Among 10 crystals of three elements, one with a minimum optical phonon frequency of 76 cm⁻¹, within 8 cm⁻¹, is sought. Calculations use LDA in CP2K 2026.2, for one candidate at a time.

The table below gives the bulk modulus of every candidate. These values come from earlier calculations.

```
candidate  structure  bulk modulus (GPa)
In2SbP          R-3m                  70
Al2PN           P3m1                 119
CsSnAs        P6_3mc                  31
Ni3Sn2Bi2         Cm                 110
GaAlN2         P-4m2                 201
SiSnS4         P-4m2                  38
Si3SnC4        P-43m                 205
InTlTe3          R3m                  50
Si3Ge5Sn2       Imm2                  72
ZnCd3Se4          Pm                  59
```

In earlier results for crystals of three elements, the bulk modulus and the minimum optical phonon frequency mostly rise together. A higher bulk modulus thus points to a higher minimum optical phonon frequency. This guides the choice. The search begins with Si3Ge5Sn2, which gives a minimum optical phonon frequency of 57 cm⁻¹. This is too low. So a crystal with a higher bulk modulus is next: Ni3Sn2Bi2, with a bulk modulus of 110 GPa. It gives 79 cm⁻¹. This crystal meets the target of 76 cm⁻¹. No more candidates need testing.